## Finding the biaxial strain in the (010) plane at which VMo3Te6S2 (Pmm2) reaches a target volume per atom

We sought the biaxial strain in the (010) plane at which the volume per atom of VMo3Te6S2 (Pmm2) reaches 23.2 Å³, within 0.1 Å³, using LDA calculations in CP2K. Only the settings -3, -1.5, 0, +1.5 and +3 % are accessible in the present set of runs.

At +3 %, the initial calculation yields 23.4 Å³.
At this stage the result was too high. It is known that stretching a crystal usually gives it more volume, so +1.5 % was chosen next, giving 23.1 Å³.
The result agrees with the target of 23.2 Å³ within the tolerance, so the search stopped here.
The interpolated setting for exactly 23.2 Å³ is about +2.00 %.